We have 12 crystals that contain nitrogen and want the one with a bulk modulus of 276.59 GPa, allowing 6.00 GPa. The bulk modulus is calculated with r2SCAN in VASP for one candidate at a time.

From earlier calculations we already know the formation energy of every candidate. Here they are:

| candidate | structure | formation energy (eV/atom) |
|---|---|---|
| BaTaNO2 | P4/mmm | −2.6194 |
| YSc2AlN4 | R-3m | −1.8461 |
| Al6AsN5 | P31m | −1.3343 |
| TaN | wurtzite | −0.9286 |
| ScInN2 | P-4m2 | −0.9900 |
| CuAsN2 | I-42d | 0.3510 |
| VN | rock salt | −1.1830 |
| TiCdN2 | I-42d | −0.8911 |
| Ga4PN3 | P-43m | −0.4168 |
| Hf3TiN4 | Pm-3m | −1.9734 |
| CuSbN2 | I-42d | 0.4760 |
| Al4SeCN2 | I-42m | −0.9241 |

Among crystals that contain nitrogen, earlier results show the bulk modulus mostly falling as the formation energy rises: a higher formation energy usually means a lower bulk modulus. This guides the search. Our first run is for Al6AsN5, which gives 175.44 GPa. Since we are below the target, we move to a lower formation energy and try Hf3TiN4, with a formation energy of −1.9734 eV/atom. This gives 288.80 GPa. Fitting a straight line through the last two results, the target lies near a formation energy of −1.9046 eV/atom. So we try YSc2AlN4, with a formation energy of −1.8461 eV/atom, and obtain 206.63 GPa. This is where the search stops without a match. Going by the results so far and the rule we used to pick candidates, the crystal we want should have a formation energy between −1.9734 eV/atom and −1.8461 eV/atom. None of the untried candidates falls in that window. The closest we got was Hf3TiN4, with 288.80 GPa.